## Target minimum direct gap among crystals that contain sulfur

Target: a minimum direct gap of 2.69 eV, within 0.08 eV, among 12 crystals that contain sulfur. Each candidate is calculated in turn with r2SCAN+D4 in VASP 6.6.1. The underlying structures come from a prior relaxation with PBE+D3(BJ).

Each candidate's mean atomic mass is already available, as listed below.

```
candidate         mean atomic mass (u)
Al2SeS (P6_3mc)                     41
GaIn3Se3S (Cm)                      85
InBi3Se3S3 (R3m)                   107
Ga2In4Se5S (Cm)                     85
In2SeS (P-3m1)                      85
GaInS2 (P-3m1)                      62
Al2SeS (R3m)                        41
Al4Se3S (P3m1)                      47
GaS (R-3m)                          51
In4TeSeS2 (P3m1)                    91
GaInSeS (Pm)                        74
In4Se3S (Pmn2_1)                    91
```

In crystals that contain sulfur, earlier results link a higher mean atomic mass mostly to a smaller minimum direct gap. This trend guides which candidate comes next. The first candidate is In2SeS, with a minimum direct gap of 0.94 eV. Since the value falls short of the target, Al2SeS (P6_3mc) follows, with a lower mean atomic mass (41 u) and a result of 2.71 eV. The result is within tolerance, and the search ends with this crystal after two runs.